## Tuning the density of AlN (wurtzite) by pressure

I wanted to know at which pressure the density of AlN (wurtzite) reaches 3.33 g/cm³, within 0.01 g/cm³. I answered this with calculations using PBE in Quantum ESPRESSO 7.5. Only the settings 0, 3, 6, 9 and 12 GPa are open to calculation here.

At 0 GPa, the first run gives 3.19 g/cm³. The current value is too low. From physics, pressure raises the density. The next setting is therefore 3 GPa, and there the value is 3.24 g/cm³. A straight line through the last two runs reaches the target at about 8.4 GPa. The nearest setting available is 9 GPa, which gives 3.33 g/cm³. That result lies close enough to the target of 3.33 g/cm³, and the search stops after three runs.